Search of crystals that contain selenium for a crystal of given minimum direct gap

The aim is to find, among 12 crystals that contain selenium, a crystal with a minimum direct gap of 2.11 eV, to within 0.09 eV. Each candidate is calculated in turn with HSE06 in VASP 6.6.1. I used structures that had already been relaxed with r2SCAN. For guidance, here is the mean atomic mass of each candidate, known beforehand.

| candidate | mean atomic mass (u) |
|---|---|
| HgCdSe2 (Cm) | 118 |
| SrAg2Se2 (P-3m1) | 92 |
| Ba2CdSe2F2 (P-4m2) | 83 |
| Zr2Ti2SeS7 (Cm) | 48 |
| In2AgAsSe2 (I-4m2) | 95 |
| Be2TeSe (I-42d) | 56 |
| MgZn3Te2Se2 (Pm) | 79 |
| CdHg2Se2S (Imm2) | 117 |
| ScTlSe2 (R-3m) | 102 |
| MgZn3Se2S2 (P3m1) | 55 |
| Zn3CdTe2Se2 (Pm) | 90 |
| MgHfSe3 (R-3) | 88 |

I rely on a trend from earlier results for crystals that contain selenium: those whose mean atomic mass is higher mostly have a minimum direct gap that is smaller. The first candidate is MgZn3Se2S2, and its minimum direct gap comes out as 2.77 eV. Above the target, so the next candidate should have a higher mean atomic mass. MgZn3Te2Se2, at 79 u, gives 2.05 eV. That puts it within the tolerance of the target, so this is the crystal sought, found after two runs.